Films with (001) faces: selection by ionisation energy

This search covers 13 films with (001) faces. The target is an ionisation energy of 4.7 eV, within 0.1 eV, calculated with LDA in Quantum ESPRESSO for one candidate at a time.

The table below lists the mean nearest-neighbour distance for each candidate, taken from earlier calculations.

| candidate | crystal structure | film | mean nearest-neighbour distance (Å) |
|---|---|---|---|
| SiO2(001) | P4_12_12 | 5.1 Å | 1.5610 |
| AlGaO3(001) | C2/m | 11.0 Å | 1.8280 |
| LaTaO4(001) | P2_1/c | 3.8 Å | 1.9495 |
| ZrO2(001) | P2_1/c | 5.2 Å | 1.9730 |
| Ti3S2O4(001) | – | 9 Å, S at the surface | 1.9115 |
| SrS(001) | rock salt | 8.9 Å | 2.9200 |
| AlGaInN3(001) | P2_1 | 14.6 Å | 1.9013 |
| AgTcO4(001) | I4_1/a | 11.1 Å | 1.8366 |
| TaNO(001) | P2_1/c | 5.1 Å | 1.9288 |
| RuP4(001) | P-1 | 18.5 Å | 2.2016 |
| Sc2AlN3(001) | Cmcm | 6.5 Å | 2.0577 |
| MgCdO2(001) | – | 8 Å, Cd at the surface | 2.0866 |
| TiO2(001) | – | 9 Å, O at the surface | 1.7953 |

Within films with (001) faces, earlier data show that crystals with a larger mean nearest-neighbour distance mostly have a lower ionisation energy. This is used to direct the search.

Starting with TaNO(001), the result is 7.2 eV. The value lies above the target. The next candidate has a larger mean nearest-neighbour distance: RuP4(001), at 2.2016 Å, which gives 5.3 eV. This is too high, so a crystal with a larger mean nearest-neighbour distance is taken next: SrS(001), whose mean nearest-neighbour distance is 2.9200 Å. It gives 4.7 eV. The crystal therefore meets the requirement, and the search stops after three runs.